Among 12 crystals that contain selenium, a crystal with a minimum direct gap of 3.32 eV within 0.07 eV is sought. The candidates are calculated one after another with r2SCAN in VASP. Prior to these calculations, the structures were relaxed with PBEsol. The table below lists the known mean atomic mass of each candidate.

```
candidate,mean atomic mass (u)
Zn4SeS3 (P3m1),54.6
CdHgSeS (P3m1),106.0
KFeSe2 (C2/c),63.2
Rb2Pd3Se4 (Fddd),89.6
Pb3TeSe2 (I4/mmm),151.2
Cd6TeSe4S (P3m1),95.8
NaNbSe2 (P6_3/mmc),68.5
MgSe (wurtzite),51.6
ZnPbSeS (R3m),95.9
AlAgSeS (I2_12_12_1),61.5
Sc2GeTe3Se (Imm2),89.2
Cd2TeSe (P3m1),107.8
```

For crystals that contain selenium, it is known from earlier results that the minimum direct gap is mostly smaller where the mean atomic mass is higher. This relation served as a guide in the search.

The search is begun with Rb2Pd3Se4, giving 1.22 eV.

This result is too low, so a crystal with a lower mean atomic mass is taken next: MgSe, with a mean atomic mass of 51.6 u. It gives 3.35 eV.

This crystal is therefore the one that was sought, and the search was concluded after two runs.